### Which of the crystals that contain aluminium has the wanted minimum direct gap

I looked for a crystal among 10 crystals that contain aluminium whose minimum direct gap is 3.3 eV, allowing 0.1 eV either way, using revPBE+D3(BJ) in CP2K on one candidate at a time. I used structures relaxed with PBEsol as input for these calculations. Below are the candidates with their known mean atomic mass.

```
candidate            mean atomic mass (u)
GaAlAs2 (R3m)                          62
Al5SbAs4 (R3m)                         56
Al4GaN5 (R3m)                          25
AlGa3O6 (Cm)                           33
La4AlCuO8 (C2/m)                       55
AlIn2BN4 (I-4)                         40
Al2Ga2InAs5 (I-4m2)                    68
AlGaIn2S6 (P-6m2)                      52
Al4GaInN6 (P3m1)                       31
AlIn2P3 (I-4m2)                        58
```

Among crystals that contain aluminium, a higher mean atomic mass has mostly gone with a smaller minimum direct gap in earlier results, so I let that guide which candidate to try.

The first candidate is AlGaIn2S6, and its minimum direct gap comes out as 0.4 eV. The result is too low. Next is Al4GaN5, whose mean atomic mass is lower at 25 u, and it gives 3.2 eV. So this is the one, found after two runs.